We want the biaxial strain in the (001) plane at which the density of W3Mo3B2P2 (Amm2) reaches 11.84 g/cm³, within 0.03 g/cm³. PBE calculations in SIESTA 5.4.2 answer this. We restrict the search to the settings we can compute, which are -2, -1, 0, +1 and +2 %.

We start at 0 %. The result is 11.76 g/cm³. Our current result is too low. Because stretching a crystal usually lowers its density, we choose −2 % next. That run gives 12.03 g/cm³. A straight line through the last two runs reaches the target at about −0.6 %. The nearest available setting is −1 %. It gives 11.90 g/cm³. The search ends without a match. Results for −1 % and 0 % bracket the target of 11.84 g/cm³, but both miss the tolerance. We report −1 % as the closest, at 11.90 g/cm³. Linear interpolation puts the target near −0.6 %.

Read the table from top to bottom to follow the runs as they happened.

```
strain (%)	density (g/cm³)
0	11.76
-2	12.03
-1	11.90
```